This search covers 12 crystals that contain indium. The aim is a minimum direct gap of 0.24 eV, within 0.06 eV, calculated with HSE06 in VASP 6.6.1, one crystal after another. The structures come from an earlier relaxation with r2SCAN, a different method from the one used here.

We already have the mean atomic mass of each candidate, listed here:

| candidate | mean atomic mass (u) |
|---|---|
| GaIn4Sb3As2 (Cm) | 104 |
| AlIn7P8 (P-42m) | 67 |
| Al2In4B2Sb3As5 (Amm2) | 80 |
| GaInSbP (Pmm2) | 84 |
| ScIn3N4 (Pm) | 56 |
| YSc2InN4 (Pmm2) | 44 |
| GaIn3P4 (Pmm2) | 67 |
| AlGa2InAs4 (P-4m2) | 73 |
| AlIn2Sb3 (I-4m2) | 104 |
| Ga3In2As5 (R3m) | 81 |
| Ga2InSb3 (P3m1) | 103 |
| In6P5N (P31m) | 71 |

Within crystals that contain indium, earlier results show that a higher mean atomic mass mostly means a smaller minimum direct gap. The search relies on this rule for these crystals only. First candidate: GaInSbP. Its minimum direct gap comes out at 0.35 eV. Since the value is too high, we try Ga2InSb3, which has a higher mean atomic mass (103 u). Result: 0.23 eV. The result meets the target of 0.24 eV, so this crystal is the answer.